We wish to know the biaxial strain in the (001) plane at which the mean nearest-neighbour distance of ZrHfNb2O8 (P-4m2) comes to 2.030 Å, give or take 0.002 Å. Calculations with SevenNet-0, carried out in SevenNet, will settle the question. The calculations can be carried out only at the following settings: -3, -1.5, 0, +1.5 and +3 %.

A first calculation at 0 % yields 2.051 Å. As the current value is too high and stretching a crystal usually moves its atoms apart, the search moves to -1.5 %. This gives 2.040 Å.

The straight line through the last pair of points crosses the target at about -2.9 %, so the next run is at -3 %, the nearest setting. It yields 2.030 Å. This meets the target of 2.030 Å within the tolerance, and the search ends after three runs.